We sought the biaxial strain in the (0001) plane at which the volume per atom of Ti2TaCo8W (R3m) reaches 12.41 Å³, within 0.02 Å³, using PBE calculations in VASP. Runs are available at -1, 0, +1 and +2 % and at no other settings.

The initial setting of 0 % results in 12.25 Å³.

Given that stretching a crystal usually gives it more volume, and that the value found so far is too low, the search continues at +2 %. The result there is 12.58 Å³.

A linear estimate based on the last two points places the target near +1.0 %. We therefore ran at +1 %, the closest setting available, and obtained 12.41 Å³.

This meets the target within the tolerance, and the search is therefore complete.